The task is to find the biaxial strain in the (001) plane that brings the in-plane stress of HfNiSiGe (Pm) to 2.737 GPa, within 0.300 GPa. Each run is a calculation with PBEsol in SIESTA 5.4.2. The choice of setting is limited. A run can be made at -2.4, -1.2, +1.2 and +2.4 % only.

A first calculation at +2.4 % yields 3.631 GPa. The current value is too high. We recall that more stretching needs more tensile stress. This points to +1.2 % as the next setting, and the calculation gives 1.964 GPa. The target of 2.737 GPa falls between the results of +1.2 % and +2.4 %, which are adjacent settings. Both miss the tolerance. We therefore report +1.2 % as the closest, with 1.964 GPa. A linear estimate gives about +1.8 % for the target.